Which of 12 crystals that contain germanium has a volume per atom of 29.718 Å³, within 0.500 Å³? Volume per atom is calculated one candidate at a time with rev-vdW-DF2 in CP2K 2026.2. The candidates, with mean atomic mass as already known:

| candidate | structure | mean atomic mass (u) |
|---|---|---|
| BaGeF4 | P4/nmm | 47.66 |
| SiGe2 | P3m1 | 57.78 |
| GeS | rock salt | 52.34 |
| Si4Ge2PbC3 | R3m | 50.08 |
| V2SiGe | Pmmm | 50.65 |
| GeSnO4 | Pnc2 | 42.56 |
| ZrSi4Ge2C3 | R3m | 38.49 |
| ScGeSbSe4 | I-4m2 | 79.32 |
| Ge2SbAsTe5 | P3m1 | 108.88 |
| Ge5Se7S3 | Cm | 67.48 |
| PtGe2 | fluorite | 113.45 |
| HfSi4Ge2C3 | R3m | 47.21 |

In earlier results for crystals that contain germanium, the volume per atom is mostly larger when the mean atomic mass is higher. This is used to pick candidates.

The first candidate, ScGeSbSe4, gives 25.630 Å³.

The value lies below the target, and a candidate with a higher mean atomic mass is taken: Ge2SbAsTe5 (108.88 u), which gives 29.637 Å³.

This crystal meets the target of 29.718 Å³ within tolerance. Search ends.